The question is at which biaxial strain in its plane the minimum direct gap of WS2 (single layer) reaches 1.79 eV, within 0.03 eV. I answered it with LDA calculations in GPAW. Settings other than -1.5, 0, +1.5 and +3 % cannot be run.

The first run, at 0 %, gives 2.00 eV.

Since the result is too high and a single run shows no direction, I ran +1.5 % next. It gives 1.78 eV.

That is close enough to 1.79 eV, so no further runs are needed.